## Finding the biaxial strain in the (001) plane that gives NiSi (Pnma) a chosen volume per atom

For NiSi (Pnma), we want the biaxial strain in the (001) plane that gives a volume per atom of 12.30 Å³ within 0.03 Å³. Calculations with PBE in VASP 6.6.1 settle this. Only the settings -1, 0, +1 and +2 % are available for runs.

At 0 %, the first result is 12.22 Å³. The value so far is too low. Since stretching a crystal usually gives it more volume, the next run uses +1 %, which gives 12.36 Å³. The target of 12.30 Å³ lies between the results for 0 % and +1 %, which are neighbours among the available settings. Neither is within the tolerance, so the search ends without a match. +1 % comes closest, at 12.36 Å³, and linear interpolation puts the target near +0.6 %.